Biaxial strain in the (001) plane as a means of adjusting the band gap of Li2CdSnS4 (Pmn2_1)

The question was at which biaxial strain in the (001) plane the band gap of Li2CdSnS4 (Pmn2_1) comes to 1.617 eV, within 0.020 eV. We answered it with PBEsol calculations in VASP. The accessible settings are restricted to 0, +1.2, +2.4 and +3.6 %.

At 0 %, the first calculation gave 1.947 eV. The search began at an extreme setting. That run gave a value above the target. All remaining candidates therefore lie on one side. The next run, at +2.4 %, gives 1.745 eV.

A straight line through the last two runs reaches the target at about +3.9 %. The nearest available setting is +3.6 %, which gave 1.628 eV. This lies within the tolerance of the target value. No further runs are needed.